Target: a density of 6.481 g/cm³, within 0.200 g/cm³, among 13 crystals that contain tantalum. Candidates are calculated one at a time with PBEsol in VASP.

Known mean atomic mass for all candidates:

```json
[
  {"candidate": "TaO2", "structure": "rutile", "mean atomic mass (u)": 70.98},
  {"candidate": "TaVO4", "structure": "P-4m2", "mean atomic mass (u)": 49.31},
  {"candidate": "ZrTaPC", "structure": "P4/mmm", "mean atomic mass (u)": 78.79},
  {"candidate": "TaNb3", "structure": "Pm-3n", "mean atomic mass (u)": 114.92},
  {"candidate": "TaReMoP3", "structure": "Amm2", "mean atomic mass (u)": 92.67},
  {"candidate": "TaC", "structure": "P6_3mc", "mean atomic mass (u)": 96.48},
  {"candidate": "TiTaGe2", "structure": "Immm", "mean atomic mass (u)": 93.52},
  {"candidate": "TiTaNbN3", "structure": "P3m1", "mean atomic mass (u)": 60.62},
  {"candidate": "TaMo2", "structure": "Fmmm", "mean atomic mass (u)": 124.28},
  {"candidate": "TiTa2W2C5", "structure": "I4/mmm", "mean atomic mass (u)": 83.75},
  {"candidate": "Ta2VC3", "structure": "C2/m", "mean atomic mass (u)": 74.81},
  {"candidate": "TaNbCr2O8", "structure": "Imm2", "mean atomic mass (u)": 42.15},
  {"candidate": "Ta2CdMo", "structure": "Heusler", "mean atomic mass (u)": 142.56}
]
```

Earlier results for crystals that contain tantalum show that those with a higher mean atomic mass mostly have a higher density. This guides the choice of candidates.

The first candidate is TaNb3, with a density of 10.621 g/cm³. Too high. Next is TiTaNbN3, with the lower mean atomic mass of 60.62 u, giving 9.953 g/cm³. A candidate with a lower mean atomic mass should bring the value down. The next one is TaNbCr2O8, whose mean atomic mass is 42.15 u, and it gives 6.528 g/cm³. This crystal is the one sought. Search complete.